## Volume per atom of Na3ScAs2 (Cmmm) as a function of pressure

At which pressure does the volume per atom of Na3ScAs2 (Cmmm) reach 27.882 Å³, within 0.300 Å³? We answer this with calculations using r2SCAN in the unnamed code. Runs can be done at 0, 2, 4 and 8 GPa, and at no other setting.

Run 1 is at 0 GPa and gives 29.789 Å³.

At this point the result is too high. It is known that pressure lowers the volume per atom. Applying this, the next setting is 2 GPa, and the run gives 27.890 Å³. This is within the tolerance, so the search ends.